Screening crystals of space group Imm2 that contain tin by maximum zone-centre phonon frequency without LO shift

Which of 8 crystals of space group Imm2 that contain tin has a maximum zone-centre phonon frequency without LO shift of 482 cm⁻¹, within 20 cm⁻¹? The maximum zone-centre phonon frequency without LO shift is calculated with GFN1-xTB in tblite, one candidate at a time.

From earlier calculations, the candidates have the following bulk moduli:

| candidate | bulk modulus (GPa) |
|---|---|
| Si4SnC5 | 195 |
| Si3Ge2Sn | 75 |
| Si2Ge3Sn | 75 |
| Si4GeSnC4 | 167 |
| Ge9Sn | 69 |
| Si7GeSn2 | 78 |
| Si3GeSn2 | 73 |
| Si5Sn | 84 |

Earlier results for crystals of space group Imm2 that contain tin show that a higher bulk modulus mostly goes with a higher maximum zone-centre phonon frequency without LO shift. This guides the choice.

The first candidate is Si4GeSnC4, with a maximum zone-centre phonon frequency without LO shift of 766 cm⁻¹. A lower bulk modulus should lower the result, so Si5Sn (84 GPa) follows and gives 479 cm⁻¹. This crystal is the one sought, and the search ends.